Using UPET 0.3.1 with PET-OMat-S, we go through 9 crystals with the cubic Laves structure that contain aluminium, one at a time, to find an elastic constant C44 of 70.9 GPa within 1.0 GPa. Earlier work has given us the volume per atom for all candidates, shown in the following table.

| candidate | volume per atom (Å³) |
|---|---|
| HfAl2 | 17.33 |
| CaAl2 | 21.47 |
| LuAl2 | 19.43 |
| BaAl2 | 25.95 |
| LaAl2 | 22.58 |
| YAl2 | 20.36 |
| SrAl2 | 23.68 |
| ZrAl2 | 17.75 |
| ScAl2 | 18.20 |

For crystals with the cubic Laves structure that contain aluminium, earlier results suggest a simple guide: a larger volume per atom usually comes with a lower elastic constant C44.

The search begins with LuAl2, which gives 60.2 GPa. That is too low, so the next candidate should have a smaller volume per atom: HfAl2, with 17.33 Å³. It gives 77.9 GPa. A straight line through the last two results puts the target at a volume per atom of about 18.16 Å³. Of the crystals left, ScAl2 comes nearest, at 18.20 Å³, and gives 70.2 GPa. That meets the target of 70.9 GPa, and this crystal is the one we were after.